At what biaxial strain in the (001) plane does the mean nearest-neighbour distance of CaSi (Cmcm) come to 2.7543 Å, within 0.0008 Å? Calculations with PBE+D3 in CP2K 2026.2 will settle this. The calculations are limited to a fixed set of settings, namely -0.8, 0, +0.8 and +1.6 %, and no values in between are available.

The first run, at 0 %, gives 2.7483 Å.

The value so far is too low. Since stretching a crystal usually moves its atoms apart, the next setting should lie on the side this indicates, and so we take +1.6 %, which gives 2.7598 Å.

Treating the last two runs as lying on a straight line, the target falls at about +0.83 %. At +0.8 %, the nearest available setting, we find 2.7540 Å.

With this the target of 2.7543 Å is reached within the tolerance, and the search ends after three runs.